Picking a crystal by electron affinity from films with (010) faces that contain oxygen

Aim: find which of 17 films with (010) faces that contain oxygen reaches an electron affinity of 7.1 eV, give or take 0.2 eV. Method LDA, program SIESTA, one crystal at a time. The structures were relaxed beforehand with PBEsol, not with the method used here. Earlier calculations give the following band gap for the candidates:

| candidate | crystal structure | film | band gap (eV) |
|---|---|---|---|
| Mg5ZnO6(010) | Cmmm | 12.7 Å | 2.7 |
| MgZn3O4(010) | Cm | 8.1 Å | 1.9 |
| SiGeN2O(010) | Cc | 8.5 Å | 2.3 |
| BaSrCuO3(010) | Imm2 | 8.1 Å | 0.6 |
| AuBiO3(010) | Ama2 | 13.2 Å | 0.7 |
| Cd2SnO4(010) | Pbam | 5.0 Å | 0.9 |
| Ta2O5(010) | Pmmn | 6.5 Å | 1.7 |
| HfZn2SnO6(010) | P2_1/c | 8.0 Å | 2.0 |
| Y2Hf2O7(010) | C2/m | 9.4 Å | 3.6 |
| Ge2N2O(010) | Cmc2_1 | 8.7 Å | 1.7 |
| Na2SO4(010) | Fddd | 7.3 Å | 4.2 |
| ZrO2(010) | Pca2_1 | 5.1 Å | 3.2 |
| SiGeO4(010) | Cmmm | 9.2 Å | 1.9 |
| SiO2(010) | Cc | 13.1 Å | 1.5 |
| TiGeO4(010) | Cmmm | 9.6 Å | 0.6 |
| HfTiO4(010) | Pc | 4.9 Å | 3.4 |
| HfSnO4(010) | Cmmm | 10.2 Å | 1.1 |

I go by a trend from earlier results for films with (010) faces that contain oxygen: the ones with a larger band gap mostly have a smaller electron affinity. I begin with Y2Hf2O7(010) and get 2.3 eV. Too low. I switch to a smaller band gap, choosing TiGeO4(010) at 0.6 eV: 7.0 eV. It matches 7.1 eV within the tolerance, so this is the crystal I wanted.